For Zn6Te3Se2S (Pm), the biaxial strain in the (001) plane is to be found at which the mean nearest-neighbour distance comes to 2.46 Å, with a tolerance of 0.01 Å. The runs are done with PET-OMat-S in UPET. Runs can be performed at the following settings only: -3, -1.5, 0, +1.5 and +3 %.

The search is started at -1.5 %, where 2.48 Å results. It is known that stretching a crystal usually moves its atoms apart. With the current value too high, the search was therefore moved to -3 %, which gave 2.46 Å. With this, the target of 2.46 Å is met within the tolerance, and the search is ended.